Which of 11 films with (10-10) faces has an electron affinity of 3.856 eV, within 0.080 eV? The electron affinity is calculated with LAK in VASP, one candidate at a time. The crystal structures were relaxed beforehand with PBE, a different method from the one used for the values here.

Earlier calculations give the band gap for every candidate, as listed below.

| candidate | crystal structure | film | band gap (eV) |
|---|---|---|---|
| AlP(10-10) | wurtzite | 6.7 Å | 2.44 |
| MgTe(10-10) | – | 12 Å, Te at the surface | 3.12 |
| SiC(10-10) | P6_3mc | 10.7 Å, H-capped | 3.39 |
| AlN(10-10) | wurtzite | 5.4 Å | 2.98 |
| InSb(10-10) | wurtzite | 12.1 Å | 0.82 |
| LuF3(10-10) | P-3m1 | 13.4 Å | 7.44 |
| LiMgP(10-10) | P-62m | 22.7 Å | 0.91 |
| Na2LiF3(10-10) | P-3m1 | 11.0 Å | 5.86 |
| ZnS(10-10) | wurtzite | 6.7 Å | 3.07 |
| Mg3Te2S(10-10) | – | 12 Å, S at the surface | 3.10 |
| GaN(10-10) | wurtzite | 11.2 Å | 2.00 |

To choose among the candidates, we use what earlier results for films with (10-10) faces show: a larger band gap mostly comes with a smaller electron affinity.

The search starts with LiMgP(10-10), which gives 3.103 eV. Because this is too low, we try InSb(10-10), which has a smaller band gap (0.82 eV), and obtain 3.883 eV. This is close enough to 3.856 eV, so this crystal is the answer to the search.